Which of 12 crystals of space group Fmmm has a density of 8.34 g/cm³, within 0.40 g/cm³? To find out, we calculate the density of one candidate after another with MACE-MPA-0 in MACE.

Known values of the mean atomic mass for the candidates are collected in this table.

| candidate | mean atomic mass (u) |
|---|---|
| NbW4 | 165.7 |
| In2Fe | 95.2 |
| TeSe3 | 91.1 |
| TaSbN2O | 69.3 |
| NbW2 | 153.5 |
| WMo2 | 125.2 |
| TaW2 | 182.9 |
| GaTlTeSe | 120.2 |
| CoMo2 | 83.6 |
| VW2 | 139.5 |
| Cs2Pd3Se4 | 100.1 |
| SnSiO4 | 35.1 |

Among crystals of space group Fmmm, a higher mean atomic mass has mostly gone together with a higher density in earlier results. The search uses this as a guide.

For CoMo2, the first crystal calculated, the result is 9.97 g/cm³.

Since the value is too high, the next candidate is TaSbN2O, with a lower mean atomic mass of 69.3 u. Its result is 8.70 g/cm³.

It matches the target of 8.34 g/cm³ within the tolerance, and the search stops after two runs.